## Volume per atom of LaTiNO2 (Pmma) as a function of pressure

Calculations with MACE-MPA-0 in MACE 0.3.16 are used to find the pressure at which the volume per atom of LaTiNO2 (Pmma) comes to 11.894 Å³, allowing a deviation of 0.040 Å³. Only the settings 0, 5, 10 and 15 GPa are accessible to calculation.

Starting at 0 GPa, one obtains 12.482 Å³. The next run uses 5 GPa and gives 12.164 Å³. This setting was chosen because the value so far was too high, and pressure lowers the volume per atom. According to a straight line through the last two points, the target lies at about 9.2 GPa. Of the available settings, 10 GPa is nearest. It yields 11.886 Å³. It agrees with the target of 11.894 Å³ within the tolerance, which concludes the search.